For 11 crystals that contain aluminium, the density is computed candidate by candidate with PBE in VASP until one reaches 3.6 g/cm³ within 0.1 g/cm³. The following table lists the known mean atomic mass of each candidate.

\begin{tabular}{lr}
\hline
candidate & mean atomic mass (u) \\
\hline
Al2W3 (P-6m2) & 121.1 \\
CaAlO4 (P-43m) & 21.8 \\
ScAl2N3 (P-62m) & 23.5 \\
AlIn2Sb3 (I-4m2) & 103.7 \\
Al3BAs4 (P-43m) & 48.9 \\
AlIn2 (fluorite) & 85.5 \\
Al2H (R3m) & 18.3 \\
AlIn3Sb2 (R-3m) & 102.5 \\
ScAl5N6 (Pmmm) & 22.0 \\
Ga3AlAs4 (I-42m) & 67.0 \\
Al4BSbP2 (Pmn2\_1) & 37.8 \\
\hline
\end{tabular}

Previous results for crystals that contain aluminium establish a tendency for the density to be higher where the mean atomic mass is higher. The search makes use of this.

For AlIn2, the first candidate, the calculated density is 5.3 g/cm³.

Since the result is too high, the next candidate has a lower mean atomic mass. Ga3AlAs4, with 67.0 u, gives 4.7 g/cm³.

A straight line through the last two results places the target at a mean atomic mass of about 33.1 u. The closest remaining candidate is Al4BSbP2 (37.8 u), which gives 3.0 g/cm³.

From a linear fit to the last two results, the target corresponds to a mean atomic mass near 48.1 u. Al3BAs4, at 48.9 u, is calculated next: 3.9 g/cm³.

We find no crystal that meets the criterion. The expected mean atomic mass lies between 37.8 u and 48.9 u, as inferred from the computed values and the rule used to select candidates. None of the candidates not yet computed has a mean atomic mass in that range. The closest computed value, 3.9 g/cm³, belongs to Al3BAs4.